## Matching a desired effective electron mass across crystals that contain tin

The aim is to identify one of 11 crystals that contain tin with an effective electron mass of 0.127 mₑ, accurate to 0.020 mₑ, and PBE calculations in VASP 6.6.1 are carried out candidate by candidate.

As a starting point, the minimum direct gap of every candidate is available from earlier calculations, and these values are given in the following table.

| candidate | structure | minimum direct gap (eV) |
|---|---|---|
| Ba4TiSn3O12 | Im-3m | 2.0 |
| MgGeSn2N4 | C2 | 0.9 |
| Cs2Sn2I3Cl3 | Pmmm | 0.3 |
| Ge3SnO8 | C2/m | 0.9 |
| CdSn5O6 | Cm | 1.3 |
| SnO2 | P4_2/nmc | 0.8 |
| Mg2SnSe3 | P-3m1 | 0.9 |
| HfSn2Pb3O9 | P4/mmm | 2.2 |
| Tl2SnPbI6 | P4/mmm | 0.8 |
| Ca2HfSnO6 | Amm2 | 3.1 |
| Si2GeSnO8 | R3m | 3.0 |

Since earlier results for crystals that contain tin show that those with a larger minimum direct gap mostly have a larger effective electron mass, the minimum direct gap of each candidate offered a guide to where its effective electron mass would lie.

The search starts with CdSn5O6, for which the calculation gives 0.568 mₑ. Too high a result leads next to Cs2Sn2I3Cl3, whose minimum direct gap of 0.3 eV is smaller, and the calculation gives 0.089 mₑ. Too low a result leads next to SnO2, whose minimum direct gap of 0.8 eV is larger, and the calculation gives 0.135 mₑ. The crystal thus satisfies the requirement, and the search concluded after three runs.